# The strain along [010] under uniaxial stress at which SbSI (Pnma) reaches a target band gap

For SbSI (Pnma), we search for the strain along [010] under uniaxial stress at which the band gap equals 1.903 eV within 0.002 eV. All runs use r2SCAN+D3(BJ) in VASP. Runs are possible at -1.2, 0, +1.2 and +2.4 %, and at no other setting.

At +1.2 %, the first calculation yields 1.884 eV. The result lies below the target. To find the direction, we run at +2.4 %, which yields 1.812 eV.

The value drifts away from the target, so we switch to 0 %. The result is 1.899 eV. That moves toward the target but falls short, so the next run is at −1.2 %, which yields 1.904 eV. That is close enough to the target 1.903 eV, and the search ends. It takes four runs in total.